Searching among films with (100) faces for a given ionisation energy

The search concerns 16 films with (100) faces. The aim is to find one with an ionisation energy of 4.994 eV ± 0.100 eV, calculating the candidates one at a time with HSE06 in VASP. Relaxation of the structures was done separately, with r2SCAN, before the present calculations.

Values of the band gap from earlier calculations are given below for all candidates.

```
candidate        crystal structure             film  band gap (eV)
ThSO(100)                   P4/nmm            7.9 Å            3.2
Ge(100)                   P4_32_12  5.9 Å, H-capped            2.0
Sc2O3(100)                    C2/m            5.6 Å            5.5
Sn3TeSe2(100)                 Immm            4.4 Å            1.3
GaIn2Sb3(100)                 Imm2            9.0 Å            1.3
In3As2P(100)                  Imm2            8.5 Å            1.7
Ga2AgAsSe2(100)              I-4m2            8.0 Å            0.4
Zn5TeS4(100)                 I-4m2            7.8 Å            2.4
CdHg4S5(100)                  Imm2            8.3 Å            1.7
MnSeO3(100)                   Pnma            6.0 Å            3.8
Zn2AgBO4(100)                I-42m            9.5 Å            2.1
SrCaTi2O6(100)               I-42m            5.4 Å            4.8
Al4GaSb5(100)                 Imm2            4.4 Å            2.0
TiO2(100)                   rutile           11.5 Å            3.6
In2AsN(100)                 Pmn2_1            3.9 Å            2.4
In3SbAsP(100)                 Imm2           10.9 Å            1.1
```

Among films with (100) faces, a larger band gap has mostly gone with a higher ionisation energy in earlier results. The choice of candidates follows this.

The calculation for TiO2(100), the first candidate, yields 8.616 eV.

The value lies above the target. Next comes In3SbAsP(100), which has a smaller band gap, namely 1.1 eV, and gives 5.029 eV.

The search is complete. This crystal is the one that was looked for.